We want to find the biaxial strain in the (11-20) plane at which the volume per atom of Zn6Hg2SeS7 (P3m1) comes to 21.830 Å³, to within 0.040 Å³, using Stillinger-Weber calculations in LAMMPS. The setup allows runs at -2, -1, 0, +1 and +2 % only, and nothing in between.

The search begins at 0 %, with a result of 21.474 Å³. Our current value was too low. Physics helps here: stretching a crystal usually gives it more volume. That fixes the side of the next setting, +1 %, and the run there gave 21.670 Å³. From a linear estimate through the last two points, the target lies near +1.8 %. We ran the closest available setting, +2 %, and obtained 21.829 Å³. This result is inside the tolerance, so the search is complete.